The aim here is to find the strain along [001] under uniaxial stress at which MgAu (CsCl type) has a maximum zone-centre phonon frequency without LO shift of 263.8 cm⁻¹, within 0.6 cm⁻¹. The maximum zone-centre phonon frequency without LO shift was calculated with EAM in LAMMPS. The setting can take only the values 0, +1.2, +2.4 and +3.6 %, and no other values were available for the calculations.

Starting at +3.6 %, we obtain 268.3 cm⁻¹.

Because the first run was made at an extreme setting and its value came out too high, the search can move in one direction only. With +2.4 %, the result is 264.2 cm⁻¹. This is within the tolerance, so the search is complete.